For Ni2Pd (Immm), the distance to the site's neighbours depends on the share of Ni replaced by Pt. We look for the setting that gives 2.614 Å, within 0.003 Å, using PBEsol in VASP. The available settings are limited to 0, 5.56, 10 and 25 %. Other settings cannot be computed.

The search begins at 0 %, and this run gives 2.560 Å. The opening run, at one extreme of the settings, fell short of the target. Because of this, only settings on one side are left. We try 5.56 % next and obtain 2.604 Å. The direction was right and the step too short. A run further on, at 25 %, gives 2.624 Å. Following the straight line through the last two runs leads to about 15.3 %. So the next run is at 10 %, which yields 2.614 Å. At 10 % we obtain 2.614 Å, and the target is met. In total the search took four runs.